So, for Al4GaIn3O12 (R3), we're looking for the pressure where the minimum direct gap comes out at 3.009 eV, within 0.020 eV. Each run is a PBE calculation in SIESTA. These calculations start from structures relaxed earlier with another method, namely PBEsol. The runs available to us cover 0, 5, 10 and 20 GPa, and nothing in between.

First we try 0 GPa, which gives 2.802 eV.

Look at where we started: an end of the range, and the value was already too low. Only one direction is left, so we go to 5 GPa, which gives 2.934 eV.

A linear estimate from the last two runs points to about 7.8 GPa. Taking the nearest available setting, 10 GPa, we get 3.049 eV.

Between 5 GPa and 10 GPa the result crosses 3.009 eV, but those are neighbouring settings and neither lands within the tolerance. We stop here. The best we have is 10 GPa, giving 3.049 eV, and a linear estimate puts the crossing at about 8.3 GPa.